# Biaxial strain in the (001) plane as a control of the in-plane stress in Ni2SiGe (P2_1/m)

The aim is the biaxial strain in the (001) plane that brings the in-plane stress of Ni2SiGe (P2_1/m) to 4.52 GPa within 0.50 GPa. The calculations use PET-OMAD-S in UPET. Calculations are available only at -2, -1, +1 and +2 %.

The calculation at +1 %, the starting point, gives 2.28 GPa. It is known that more stretching needs more tensile stress. As the result was too low, the search moved to +2 % and obtained 4.36 GPa. This value falls within the tolerance, and no further runs are needed.